## Reaching a target shear modulus for LiH (rock salt) by varying the share of Li replaced by Na

To find the share of Li replaced by Na for which the shear modulus of LiH (rock salt) equals 29.0 GPa within 1.0 GPa, we run a series of r2SCAN+D4 calculations in the unnamed code. Runs are only possible at the following settings: 0, 25, 50, 75 and 100 %.

The first run, at 75 %, gives 24.7 GPa. Since the result is too low and the direction is not yet known, a second run at 25 % is needed. It yields 34.5 GPa. A linear estimate from the last two results puts the target near 53 %. We therefore run at 50 %, the closest available setting, and obtain 28.7 GPa. That is within the tolerance, so the search stops here.

The following table brings together each of the runs described above, kept in their original order.

| share replaced (%) | shear modulus (GPa) |
|---|---|
| 75 | 24.7 |
| 25 | 34.5 |
| 50 | 28.7 |